## Tuning the volume per atom of Nb4AsP3 (Cm) by share of Nb replaced by Ta

Using CP2K 2026.2 and PBE, a series of runs was performed on Nb4AsP3 (Cm) to locate the share of Nb replaced by Ta at which its volume per atom equals 16.421 Å³ within 0.009 Å³. The setting may take the values 0, 25, 50, 75 and 100 % and no others.

The value obtained at 100 %, the starting point, is 16.270 Å³. The value from the first run, taken at an end of the range, was too low. Since the search cannot go further in that direction, it proceeds to 75 %, where the value is 16.321 Å³. The last two runs, joined by a straight line, point to approximately 26 %. At 25 %, the closest available setting, the value is 16.416 Å³. This result is close enough to the target, within the stated tolerance, and the search ends at this point.

The table below lists each run described above, in the sequence in which it was performed.

```
share replaced (%)  volume per atom (Å³)
100                               16.270
75                                16.321
25                                16.416
```